Using CHGNet 0.3.0+D3(BJ) in the chgnet package, we determine the biaxial strain in the (001) plane at which Sc3InN4 (Pm-3m) attains a mean nearest-neighbour distance of 2.217 Å, to within 0.003 Å. We compute this quantity only at -2.4, -1.6, -0.8 and 0 %.

We start at −2.4 % and obtain 2.198 Å. Because stretching a crystal usually moves its atoms apart and the present value is too low, we choose −0.8 % as the next setting. It gives 2.234 Å. From a linear estimate, the target lies at about −1.56 %. The nearest setting we can use is −1.6 %, and it yields 2.216 Å. The result meets the tolerance, and no further runs are needed.